Calculations with PBE in CP2K 2026.2 are used to find the biaxial strain in the (100) plane at which the volume per atom of Ta2O5 (Cmmm) equals 13.86 Å³ within 0.02 Å³. Runs are restricted to -0.5, 0, +0.5 and +1 %, and the search is confined to these settings.

A first run at 0 % yields 13.82 Å³. It is known that stretching a crystal usually gives it more volume. Because the current value is too low, the next run used +1 % and obtained 14.00 Å³. The target lies between the results at 0 % and +1 %, so +0.5 % comes next. It gives 13.91 Å³. The search ends without a match. The target of 13.86 Å³ lies between the results for 0 % and +0.5 %, which are adjacent settings, yet both miss the tolerance. Of the two, 0 % comes closest with 13.82 Å³. Linear interpolation puts the target near +0.22 %.